Target: a density of 5.649 g/cm³ for Al12CuAgIr2 (P3m1), within 0.050 g/cm³, set by pressure. Runs use PBEsol in VASP 6.6.1. Settings other than 0, 5, 10, 15 and 20 GPa are not available.

A first run at 10 GPa yields 6.238 g/cm³. The value so far is too high. Since pressure raises the density, the next setting is 5 GPa, which gives 5.932 g/cm³.

By a straight line through the last two results, the target lies at about 0.4 GPa. Run at the nearest setting, 0 GPa: 5.653 g/cm³. This meets the target within the tolerance, and no further runs are needed.